Target: a density of states near the Fermi level of 0.763 states/eV per atom, within 0.030 states/eV per atom, among 13 crystals of space group P2/m. Each candidate is calculated in turn with WC in GPAW. The calculations use structures relaxed with PBEsol. Each candidate's mean atomic mass is already available, as listed below.

| candidate | mean atomic mass (u) |
|---|---|
| In2Au3Pd2Sb3 | 139.87 |
| MnFe2Ni3 | 57.12 |
| CdAuPdPt | 152.72 |
| Co4PdPt2Rh | 104.40 |
| Co3Ni | 58.87 |
| TaNbW2 | 160.38 |
| MnFeNi3Pd3 | 75.77 |
| TaW2Mo | 161.15 |
| In2Au3Pd2Sn3 | 138.95 |
| Co4PdPt2Ir | 115.57 |
| Cu3AuSn4 | 107.81 |
| MnFePd3Pt3 | 126.91 |
| Co2CuAg3 | 84.17 |

In crystals of space group P2/m, earlier results link a higher mean atomic mass mostly to a lower density of states near the Fermi level. This trend guides which candidate comes next.

1. First, MnFe2Ni3 is calculated: 1.011 states/eV per atom.
2. To lower the result, Co2CuAg3 is chosen for its higher mean atomic mass of 84.17 u. It gives 0.900 states/eV per atom.
3. By a straight line through the two latest results, the target lies near a mean atomic mass of 117.56 u. Co4PdPt2Ir, at 115.57 u, is nearest and gives 1.124 states/eV per atom.
4. With Co4PdPt2Ir, the result moved away from the target despite its mean atomic mass. The mean atomic mass is thus only a partial guide, and the search proceeds. Since the value exceeds the target, TaW2Mo follows, with a higher mean atomic mass (161.15 u) and a result of 0.376 states/eV per atom.
5. A straight line through the last two points meets the target at a mean atomic mass of about 137.57 u, so In2Au3Pd2Sn3 (138.95 u) is next. It gives 0.402 states/eV per atom.
6. The result is too low. Next is MnFePd3Pt3, whose mean atomic mass is lower (126.91 u), giving 0.772 states/eV per atom.

With the target of 0.763 states/eV per atom met within tolerance, this crystal ends the search. In total, six runs were made.